This section looks for the biaxial strain in the (0001) plane that gives C (R-3m) a strain normal to the plane of -0.340 %, allowing a tolerance of 0.040 %. The calculations were carried out with rev-vdW-DF2 in VASP. In practice, runs were possible at the following settings and no others: -2, -1, +1 and +2 %.

The search began with a run at -1 %, giving -0.205 %.
This is too high, and one run does not show which way to go, so a second run was made at -2 %. It gives -0.418 %.
The search found no setting within the tolerance. The results for -2 % and -1 %, which are neighbours, lie on either side of the target of -0.340 %. Of these, -2 % is closer, with -0.418 %. By linear interpolation, the target would be reached at about -1.6 %.